Which of the crystals of space group I4/mmm has the wanted heat capacity at 300 K

The task: among 14 crystals of space group I4/mmm, find one with a heat capacity at 300 K of 24.9 J/(K·mol of atoms), give or take 0.1 J/(K·mol of atoms). Each candidate is calculated separately with PBEsol, using VASP. Earlier calculations give the volume per atom for each candidate, as listed here.

```
candidate  volume per atom (Å³)
SrNi2Ge2                 17.350
TiAl3                    15.571
SrAg2Ge2                 20.846
La2Bi                    32.704
Au2Sn                    19.375
TaNi3                    11.899
BaRh2P2                  19.152
LuAg2                    19.531
LaRu2P2                  17.051
BaCu2Se2                 20.606
Al                       16.217
SrPd2Si2                 18.120
TiW2                     15.612
Hf2Cu                    18.012
```

Among crystals of space group I4/mmm, a larger volume per atom has mostly gone with a higher heat capacity at 300 K in earlier results, which tells us where to look. The first candidate is SrAg2Ge2. Its heat capacity at 300 K comes out as 25.1 J/(K·mol of atoms). Since the result exceeds the target, the next candidate has a smaller volume per atom. This is LuAg2 (19.531 Å³), which gives 25.3 J/(K·mol of atoms). This time the rule of thumb failed: LuAg2 took us further from the target. The volume per atom alone does not decide the outcome. Since the result exceeds the target, the next candidate has a smaller volume per atom. This is Hf2Cu (18.012 Å³), which gives 24.9 J/(K·mol of atoms). That matches the target of 24.9 J/(K·mol of atoms), so the search ends with this crystal.